We looked for the shear strain between [100] and [010] at which AlGaIn3P5 (Imm2) has a band gap of 2.017 eV, to within 0.006 eV, using LAK in VASP. We did not relax the structures again. They had been relaxed earlier with r2SCAN. Only the settings 0, +1.8, +3.6 and +5.4 % were available for the runs.

The search began at 0 %. The result was 2.058 eV.

After the first run at the end of the range gave too high a value, the only settings left were on one side of it. We ran +3.6 % next. The result was 1.975 eV.

From a linear estimate through the last two runs, the target lay at about +1.8 %. We ran the nearest available setting, +1.8 %, and got 2.019 eV.

It lay within the tolerance, and the search stopped there.